Finding the biaxial strain in the (0001) plane that gives GaAlN2 (P3m1) a chosen mean nearest-neighbour distance

Runs with PBEsol in VASP are used to find the biaxial strain in the (0001) plane that brings the mean nearest-neighbour distance of GaAlN2 (P3m1) to 1.9012 Å, within 0.0008 Å. Calculations are available only at -1, -0.5, 0, +0.5 and +1 %.

Starting at +1 %, the value is 1.9165 Å. +0.5 % comes next and gives 1.9128 Å. It was chosen because the value so far is too high and stretching a crystal usually moves its atoms apart.

A linear estimate from the last two runs puts the target near -1.07 %. The closest available setting is -1 %, which gives 1.9010 Å. This is within the tolerance, so the search ends after three runs.